# Finding the strain along [001] under uniaxial stress that gives SiGe (zinc blende) a chosen minimum direct gap

Using TASK in GPAW, I searched for the strain along [001] under uniaxial stress at which SiGe (zinc blende) has a minimum direct gap of 2.613 eV, with a tolerance of 0.020 eV. Prior to the calculations reported here, each structure was relaxed with HSE06. Only a fixed set of settings was available for the calculations, namely 0, +1.2, +2.4 and +3.6 %, so the answer has to be one of these.

A first run was made at 0 %, and the result is 2.800 eV. The first run used the setting at one end of the available range, and the value it gave was too high. This meant that only the settings on one side of it were left to try, so the next run used +1.2 %, which gave 2.685 eV.

A linear estimate based on the last two runs gives about +2.0 %. The nearest available setting is +2.4 %, and there the result is 2.561 eV. Although 2.613 eV falls between the results for the adjacent settings +1.2 % and +2.4 %, neither result is within the tolerance, so no suitable setting was found. The best available is +2.4 %, which gives 2.561 eV. A linear estimate between the two places the target at about +1.9 %.